The question here concerns Hf (hcp): for what isotropic strain is its energy above the undeformed crystal equal to 25 meV/atom, within 3 meV/atom? I address it with r2SCAN, as implemented in the unnamed code. The available data are limited to the settings +0.5, +1, +1.5, +2, +2.5 and +3 %.

A first calculation at +1.5 % yields 15 meV/atom. The value so far is too low. Since the energy rises as the crystal is deformed further, I move to +2.5 %, which gives 41 meV/atom. Since the target is bracketed by the runs at +1.5 % and +2.5 %, the next run was at +2 %, between the two. The result is 26 meV/atom. At +2 % the result, 26 meV/atom, meets the target. The search is therefore complete after three runs.